## Screening crystals of space group P-3m1 for a target mean nearest-neighbour distance

Which of 14 crystals of space group P-3m1 has a mean nearest-neighbour distance of 2.85 Å, within 0.02 Å? This was determined by calculating the mean nearest-neighbour distance of one candidate at a time in the unnamed code with rVV10. Already known for each candidate is the mean atomic mass, as listed here:

```
candidate  mean atomic mass (u)
MoSeS                     68.99
TaNbS4                    67.02
ZrVMo2Se8                 80.49
SnPb2I6                  143.83
GeSnSe4                   84.54
W2Se3S                   106.11
Al2Ge2Te5                 93.02
Y2S3                      54.80
PtSn3Te8                 131.00
Ga4GeTe7                 103.73
Ga2Pb2Te5                132.43
NiPtO4                    52.96
Hf3TiS8                   69.98
NbSn2S6                   58.08
```

Since earlier results for crystals of space group P-3m1 show that a larger mean nearest-neighbour distance is mostly found together with a higher mean atomic mass, the candidates were chosen accordingly.

MoSeS was calculated first and gives 2.50 Å.

This is too low, so a crystal with a higher mean atomic mass is taken next: Ga4GeTe7, with a mean atomic mass of 103.73 u. It gives 2.86 Å.

The result lies within tolerance, so this is the crystal being searched for.